At which strain along [100] under uniaxial stress does Ba2TiSnO6 (P4/mmm) reach a density of 6.381 g/cm³, within 0.005 g/cm³? Runs with PBE in VASP answer this. We can compute at 0, +1, +2 and +3 %, and at no setting in between.

The starting run, at +2 %, yields 6.350 g/cm³. As stretching a crystal usually lowers its density, a value that is too low calls for a step toward 0 %. That run gives 6.414 g/cm³. A straight line through the last two runs reaches the target near +1.0 %. Nearest available setting +1 % gives 6.382 g/cm³. Close enough to the target of 6.381 g/cm³. Search finished.